Using VASP 6.6.1 at the PBE level, I search 12 crystals of four elements for an effective electron mass of 0.28 mₑ, with a tolerance of 0.02 mₑ, calculating one candidate at a time. For the crystal structures, I relied on a prior relaxation performed with PBEsol.

For each candidate, earlier calculations provide the band gap, which I list below.

| candidate | band gap (eV) |
|---|---|
| ZnCdC2O6 (R-3) | 3.37 |
| KNaPdH4 (I-4m2) | 2.34 |
| Mg4Si3SnN8 (P3m1) | 0.87 |
| SiGe2PbO8 (Cmm2) | 0.81 |
| CsRbGe2I6 (P4/mmm) | 0.36 |
| LiCuBrCl (P3m1) | 1.39 |
| Y2ScInN4 (C2/m) | 0.92 |
| SiGe4SnN8 (R3m) | 1.64 |
| Al6SbAs3P2 (Cm) | 0.84 |
| Y2GaBN4 (Pm) | 1.78 |
| ZnCdC2O6 (R32) | 3.27 |
| ScGaInN3 (P3m1) | 1.63 |

Among crystals of four elements, a larger band gap has mostly gone with a larger effective electron mass in earlier results, and I rely on this to choose among the candidates.

KNaPdH4 is calculated first and gives 0.62 mₑ. The result exceeds the target. I therefore choose Y2ScInN4, whose band gap is smaller at 0.92 eV, and obtain 0.34 mₑ. Following a straight line through the last two results, the target should lie near a band gap of 0.62 eV. The closest remaining candidate, SiGe2PbO8 at 0.81 eV, gives 0.20 mₑ. Too low. A crystal with a larger band gap comes next, namely Mg4Si3SnN8 at 0.87 eV, which gives 0.24 mₑ. For a target of 0.28 mₑ, the results so far narrow the expected band gap to the interval from 0.87 eV to 0.92 eV. None of the untried candidates lies within this interval, and the search therefore ends without a hit. The best result, obtained for Mg4Si3SnN8, was 0.24 mₑ.